Goal: among 10 films with (110) faces, one with an electron affinity of 3.36 eV, within 0.05 eV. Candidates run one by one with RPBE in VASP 6.6.1. The input structures are PBEsol relaxed structures.

Each candidate already has a calculated band gap, listed below.

```
candidate	crystal structure	film	band gap (eV)
ZrHfO4(110)	I4_1/a	5.4 Å	2.900
Pb5Se4S(110)	I4/mmm	12.1 Å	0.998
AlAs(110)	zinc blende	18.1 Å	0.968
AlSb(110)	zinc blende	10.9 Å	0.514
PbCl2(110)	fluorite	7.3 Å	3.231
InAs(110)	zinc blende	4.3 Å	1.597
LiAgCl2(110)	P4/mmm	5.3 Å	1.877
TiSnS4(110)	Imma	10.0 Å	0.939
CdTe(110)	–	14 Å, Te at the surface	1.404
Ge2N2O(110)	Cmc2_1	19.7 Å	2.151
```

The choice is guided by earlier results for films with (110) faces: where the band gap is larger, the electron affinity is mostly smaller.

The first candidate, ZrHfO4(110), gives 2.18 eV.

That is too low, so the next candidate has a smaller band gap: InAs(110), with 1.597 eV. It gives 3.37 eV.

That meets the target. The search ends with this crystal after two runs.